### A target bulk modulus among crystals that contain oxygen

Which of 15 crystals that contain oxygen has a bulk modulus of 89.58 GPa, within 7.00 GPa? The bulk modulus is calculated for one candidate at a time, with r2SCAN+rVV10 in the unnamed code.

For each candidate, the volume per atom was calculated earlier. These values appear below.

\begin{tabular}{lr}
\hline
candidate & volume per atom (Å³) \\
\hline
Ba2ZrGeO6 (Amm2) & 13.7 \\
ZrTiPb2O6 (P4/mmm) & 13.2 \\
Pt2SeSO2 (Pm) & 14.6 \\
MgCdH4O4 (C2/m) & 8.8 \\
GaBO3 (R-3c) & 8.5 \\
PbGeO3 (Cmcm) & 12.1 \\
MgSn3O4 (Cm) & 15.9 \\
BaPbO2 (R-3m) & 23.7 \\
CaHfAl2O6 (P4/mmm) & 9.6 \\
Ba2LaNbO6 (C2/m) & 16.0 \\
MoO3 (Pnma) & 12.4 \\
Mg3ZnO4 (R-3m) & 9.3 \\
Be3CdO4 (I-42m) & 8.7 \\
AgAu3O2 (R-3m) & 17.4 \\
ScAlGa2O6 (P-6m2) & 10.5 \\
\hline
\end{tabular}

The search was guided by earlier results for crystals that contain oxygen. In these, the bulk modulus is mostly lower where the volume per atom is larger.

The search starts with GaBO3. The result is 220.45 GPa.

This lies above the target. A larger volume per atom is needed. AgAu3O2 has 17.4 Å³ and gives 86.22 GPa.

This crystal is the one sought. The search needed two runs in total.